Which of 12 crystals of space group P3m1 that contain carbon has a formation energy of 0.244 eV/atom, within 0.040 eV/atom? The formation energy is calculated for one candidate at a time with LDA in GPAW 26.7.0.

The table below lists the volume per atom of each candidate, taken from previous calculations.

```
candidate   volume per atom (Å³)
HfTaNbC3                    11.1
NbMoSiC                     12.7
Ge11C                       20.6
Ta3Si3Ge5C                  19.2
Ge2Pb3C                     26.0
HfSi7C8                     10.8
ZrSi7C8                     10.8
Ge2Sn3C                     23.4
Ti2Cr2SiC3                  10.0
TiSi7C8                     10.5
ZrSi3Ge2C2                  14.9
SnGeSiC                     16.6
```

In earlier results for crystals of space group P3m1 that contain carbon, the volume per atom and the formation energy mostly rise together, so that a larger volume per atom tends to accompany a higher formation energy. This informs the choice of candidate. The first candidate is ZrSi7C8, with a formation energy of -0.160 eV/atom. Being too low, the last result points to a larger volume per atom. ZrSi3Ge2C2, with 14.9 Å³, is calculated next and gives 0.068 eV/atom. A linear estimate places the target at a volume per atom of about 18.1 Å³. The closest remaining choice, Ta3Si3Ge5C with 19.2 Å³, returns 0.409 eV/atom. The straight line through the two most recent results reaches the target near a volume per atom of 17.1 Å³. SnGeSiC, with 16.6 Å³, is the closest candidate left. Its result is 0.233 eV/atom. This crystal therefore meets the requirement, and the search concludes after four runs.